Biaxial strain in the (0001) plane needed for the target minimum direct gap of Ga3InSe3S (P3m1)

We look for the biaxial strain in the (0001) plane at which Ga3InSe3S (P3m1) has a minimum direct gap of 0.565 eV, within 0.020 eV. All runs use PBE+D3(BJ) in GPAW. The available settings are limited to 0, +0.75, +1.5 and +2.25 %.

We start at 0 % and obtain 0.696 eV. Since the first run, at an extreme setting, came out too high, settings on only one side are left. Next: +0.75 %, giving 0.552 eV. That lies within tolerance of the target of 0.565 eV. The search ends after two runs.